### Selection of a crystal by minimum direct gap from crystals that contain lithium

The aim is to find which of 13 crystals that contain lithium has a minimum direct gap of 1.32 eV, within 0.10 eV. The minimum direct gap is calculated with PBE+D3(BJ) in Quantum ESPRESSO, one candidate at a time. From earlier calculations, the candidates have the following formation energies.

```
candidate           formation energy (eV/atom)
LiAlBr4 (Cmmm)                         -1.4119
LiSe2ClO2 (Imm2)                        0.2241
LiLaBr4 (R-3m)                         -1.7419
LiSbBr2F2 (Pmn2_1)                     -1.7873
Li2MgO2 (P-3m1)                        -2.2939
Li2Be2SbAs (P-6m2)                     -0.2544
LiAuI4 (P2_1/c)                        -0.7351
LiInNF (R3m)                           -1.1476
LiSbNF (R3m)                           -1.1034
LiAlBr2Cl2 (Cm)                        -1.5967
LiInCl4 (R-3m)                         -1.2685
LiP2HO6 (R32)                          -1.5307
LiH2N (I-4)                            -0.5745
```

For crystals that contain lithium, earlier results show that a higher formation energy mostly goes with a smaller minimum direct gap, and the choice of candidates follows this.

First, LiAlBr2Cl2 is calculated: 3.26 eV.

Too high, so we move to a higher formation energy: LiH2N, with -0.5745 eV/atom, gives 3.79 eV.

LiH2N takes the result further from the target, contrary to expectation from its formation energy. Other factors matter, and the search continues. Since the value exceeds the target, LiSe2ClO2 follows, with a higher formation energy (0.2241 eV/atom) and a result of 0.91 eV.

To raise the result, Li2Be2SbAs is chosen for its lower formation energy of -0.2544 eV/atom. It gives 1.35 eV.

The result is within tolerance, and the search ends with this crystal after four runs.